Calculations with PBE, performed in VASP, were used to establish at which biaxial strain in the (001) plane the volume per atom of Zn3CdSeS3 (Cm) came to 22.610 Å³ within a tolerance of 0.030 Å³. No settings other than -0.8, 0, +0.8 and +1.6 % could be used for the runs.

The initial setting was 0 %, for which 22.451 Å³ was obtained.

The current value was too low, and because stretching a crystal usually gives it more volume, the search turned to the side this implied. At +0.8 % the result was 22.629 Å³.

As this was within the tolerance, the search stopped at that point.

Interpolating between the runs, the setting for precisely 22.610 Å³ was estimated at about +0.715 %.